This search looks for the share of Zn replaced by Cd at which the Poisson's ratio of ZnS (zinc blende) comes to 0.314, within 0.006. Each run uses Stillinger-Weber in LAMMPS. Only the values 0, 25, 50, 75 and 100 % can be sampled in the calculations.

The first run, at 100 %, gives 0.222. Run one used the outermost setting, and the value came out too low. The remaining settings are all on one side. The search moved to 75 %. This run gave 0.251. From a straight line through the last two points, the target lies at about 21 %. The run at 25 % gives 0.317. This meets the target of 0.314 within the tolerance. The search ends.